I wanted to find out which of 15 crystals that contain nickel had a density of 9.165 g/cm³, within 0.200 g/cm³. The candidates were calculated one at a time with PBEsol in SIESTA. Before the search began, the mean atomic mass of each candidate was known. It is given below.

| candidate | structure | mean atomic mass (u) |
|---|---|---|
| ZnCdNiO3 | Imm2 | 47.4 |
| TiTaAl9Ni | Fmm2 | 44.2 |
| Ni3Pd3Si2Ge | P-6 | 69.3 |
| NiCu2Bi | Heusler | 98.7 |
| TaAlNi2 | Heusler | 81.3 |
| NaNi2Au2P4 | P-3m1 | 73.1 |
| Al2Ni5Pt | R-3m | 67.8 |
| YNiSi3 | Cmmm | 46.4 |
| NiB | Cmcm | 34.8 |
| Ni6Si2C | P-62m | 46.7 |
| CoNi2RuB4 | Pm | 40.1 |
| InNiAgAu | F-43m | 119.6 |
| Ti4Ni4PtSiGe2 | Pm | 66.2 |
| In2Ni2SnSb | P-4m2 | 97.9 |
| In8CdNi | C222 | 109.0 |

Earlier results showed a trend for crystals that contain nickel: those with a higher mean atomic mass mostly had a higher density. This guided which candidate was tried.

For the first candidate, ZnCdNiO3, the density was 6.146 g/cm³. Because the result was too low, the search turned to a higher mean atomic mass. TaAlNi2, with a mean atomic mass of 81.3 u, gave 10.456 g/cm³. A linear estimate from the last two results placed the target at a mean atomic mass of about 71.1 u. The nearest candidate left was Ni3Pd3Si2Ge (69.3 u), which gave 9.102 g/cm³. The result was within the tolerance, so this crystal was the one looked for.